## The mean nearest-neighbour distance of ZrHfSe2S2 (single layer) as a function of biaxial strain in its plane

The aim is to find, by calculation with PET-OMat-S+D3(BJ) in UPET, the biaxial strain in its plane for which the mean nearest-neighbour distance of ZrHfSe2S2 (single layer) equals 2.6080 Å within 0.0010 Å. Calculations are available at -1, 0, +1 and +2 % and at no other settings.

A first calculation is made at 0 % and returns 2.5924 Å. It is known that stretching a crystal usually moves its atoms apart. Given a value that is too low, the search turns to +1 %, where the result is 2.5999 Å.

According to a straight line through the two most recent results, the target lies at about +2.1 %. Since the nearest setting available is +2 %, the next run is made there and gives 2.6075 Å. With this result inside the tolerance, the search stops here, having taken three runs.